The task is to determine the thickness of a film with (110) faces that brings the surface energy of InN (rock salt) to 1.407 J/m², allowing a deviation of 0.006 J/m². Each run is a MACE-MPA-0 calculation in MACE. Consider only 6.6, 11.5, 16.5 and 21.4 Å, since runs at any other setting are not possible here.

At 6.6 Å, the calculation yields 1.506 J/m². At the outermost setting the value is too high. The remaining candidates all lie on one side, and the next is 11.5 Å. This run gives 1.441 J/m². The last step went the right way but not far enough. The next run is at 16.5 Å, further on, and gives 1.403 J/m². The result is within the tolerance of the target value, so no further run is needed. The search took three runs.

The following table lists each run in turn, from first to last.

```
thickness (Å)	surface energy (J/m²)
6.6	1.506
11.5	1.441
16.5	1.403
```